We determine at what biaxial strain in the (001) plane the band gap of AlGaIn2N4 (I-4) comes to 2.72 eV within a tolerance of 0.02 eV. The calculations are carried out with PBE0@PBE in GPAW. Before these calculations, the crystal structures had been relaxed with PBEsol. Only the settings -1.5, 0, +1.5 and +3 % are admissible in the runs, which means that the search proceeds over these values alone.

The search opens with a run at +1.5 %, which gives 2.51 eV. The first value is below the target, and to learn which direction to take, we perform a second run at +3 %, where the result is 2.38 eV. A straight line through the last two runs reaches the target at about -0.9 %. The nearest available setting is -1.5 %, and there the calculation gives 2.73 eV. That is close enough to the target, so the search stops at this point, having taken three runs.